Setting the volume per atom of Sn5Se4S (R-3m) through the biaxial strain in the (0001) plane

Runs with PBEsol in VASP 6.6.1 are to find the biaxial strain in the (0001) plane at which the volume per atom of Sn5Se4S (R-3m) is 25.880 Å³, within 0.020 Å³. Settings other than -1, -0.5, 0, +0.5 and +1 % cannot be run.

Start at -0.5 %, giving 25.642 Å³.

So far the value is too low. It is known that stretching a crystal usually gives it more volume, so the next run uses +0.5 % and gives 25.875 Å³. This lies within tolerance. No further runs are needed.